**Band gap across crystals of space group C2/m: looking for a match to the target**

This entry follows a search among 10 crystals of space group C2/m for a band gap of 1.477 eV, to within 0.090 eV. Each candidate was calculated in turn with LDA in GPAW. Structures were relaxed with PBEsol first, and the properties were then calculated on those fixed structures with a different method. The candidates are listed below together with their mean atomic mass, which was already available.

```
candidate     mean atomic mass (u)
Sn6C5                           70
Mn2SeS                          55
TiGe3O8                         33
ZrTiSi4                         42
Ca3Nb4Pb3S16                    63
MgCd2C3N6                       31
Ga2O3                           37
CoWMo2                         109
Ba2BiSbO6                       70
W3MoSi8                         73
```

For crystals of space group C2/m, previous calculations suggest a simple rule: where the mean atomic mass is higher, the band gap is mostly smaller. The next candidate is picked accordingly.

Starting with Sn6C5, the calculated band gap is 0.000 eV.

That is too low, so a crystal with a lower mean atomic mass comes next: TiGe3O8, with a mean atomic mass of 33 u. It gives 1.452 eV.

So this is the crystal we were after, and no further candidates need checking.